Calculations with rev-vdW-DF2 in VASP serve to establish the biaxial strain in the (0001) plane at which HfSnO3 (R-3) attains a minimum direct gap of 3.225 eV, within 0.008 eV. The available runs are restricted to the settings -4.5, -3, -1.5 and 0 %.

The first run, at 0 %, gives 3.273 eV. Because the initial run was made at the extreme setting and its value was too high, the search could continue in one direction only. At −1.5 % the value is 3.240 eV. The last change went the right way but fell short, so the next run is made further on, at −3 %. It gives 3.201 eV. No setting meets the tolerance. The target of 3.225 eV lies between the results for the neighbouring settings −3 % and −1.5 %, but neither is close enough. The nearer of the two is −1.5 %, with 3.240 eV. Linear interpolation between the two results reaches the target at about −2.1 %.

All calculations are collected in the following table, in order of execution.

<table>
<tr><th>strain (%)</th><th>minimum direct gap (eV)</th></tr>
<tr><td>0</td><td>3.273</td></tr>
<tr><td>−1.5</td><td>3.240</td></tr>
<tr><td>−3</td><td>3.201</td></tr>
</table>